Here the biaxial strain in the (11-20) plane is varied until the calculated density of CdSnO3 (R-3) lies within 0.020 g/cm³ of 7.006 g/cm³. All runs use PET-MAD-S 1.6 in UPET. No runs can be made between the listed settings, which are 0, +1.5, +3 and +4.5 %.

The initial run is made at 0 % and returns 7.128 g/cm³. The value obtained so far is too high. Because stretching a crystal usually lowers its density, the search moves to +3 %, which gives 6.905 g/cm³.

Following a straight line through the previous two runs, the target should lie near +1.6 %. The nearest setting that can be used is +1.5 %, and it yields 7.014 g/cm³. The result is within the tolerance, so the workflow accepts it and stops the search.

The following table gathers the runs from the preceding steps, kept in the order in which they were made.

```
strain (%)	density (g/cm³)
0	7.128
3	6.905
1.5	7.014
```